Search among crystals that contain magnesium for a target elastic constant C13

To find which of 12 crystals that contain magnesium reaches an elastic constant C13 of 30.23 GPa within 2.00 GPa, we ran MACE-MPA-0 calculations in MACE 0.3.16, one candidate at a time.

The table below lists the mean nearest-neighbour distance of each candidate, taken from earlier calculations.

```
candidate            mean nearest-neighbour distance (Å)
Ca2MgGe2Pb (P-4m2)                                2.9650
MgAlNi6C2 (P4/mmm)                                2.0388
MgHfZnSiO6 (R3)                                   1.8909
Mg4PbBi2P2 (P4/mmm)                               2.7215
MgZn2HgO4 (P3m1)                                  2.0317
Mg2Cd4Se3S3 (P-3m1)                               2.7521
MgO (wurtzite)                                    1.9862
MgZnS2 (P-4m2)                                    2.3958
MgZn2CdS4 (P3m1)                                  2.4072
Mg6TeSe4S (P3m1)                                  2.5877
Mg3Te2Se (P3m1)                                   2.7047
MgZn4S5 (I-4m2)                                   2.3724
```

Earlier results for crystals that contain magnesium showed that those with a larger mean nearest-neighbour distance mostly have a lower elastic constant C13. This guided the choice of candidates.

The first candidate was MgZnS2, and its elastic constant C13 came out as 53.98 GPa. Too high. The next candidate, Mg4PbBi2P2, had a larger mean nearest-neighbour distance of 2.7215 Å and came out at 31.00 GPa. This was the crystal we were looking for, so the search ended after two runs.